Among 13 crystals of space group P-6m2, a crystal with a mean nearest-neighbour distance of 1.910 Å, within 0.030 Å, was sought. Candidates were calculated one after another using rev-vdW-DF2 in VASP.

Values of mean atomic mass, available in advance for all candidates, are listed here.

| candidate | mean atomic mass (u) |
|---|---|
| ZrWSn2S4 | 80.1 |
| CrWS4 | 60.7 |
| RuPI | 86.3 |
| Mn2SeSO | 47.4 |
| In3B3PN5 | 39.8 |
| WMoAs2I2 | 113.9 |
| PtMoTe2Se2 | 117.4 |
| MoBiF | 108.0 |
| ZnPbS2 | 84.2 |
| Ga2SbCl | 74.2 |
| WPF | 77.9 |
| TaWTe2Se2 | 129.7 |
| Cu2NCl | 44.1 |

In earlier results for crystals of space group P-6m2, a larger mean nearest-neighbour distance was mostly found where the mean atomic mass was higher. This trend guided the search.

ZnPbS2 was calculated first and gave 2.477 Å. Being too high, the value called for a crystal with a lower mean atomic mass. In3B3PN5, at 39.8 u, was chosen and gave 1.915 Å. This crystal met the tolerance, and the search ended with it. In total, two runs were made.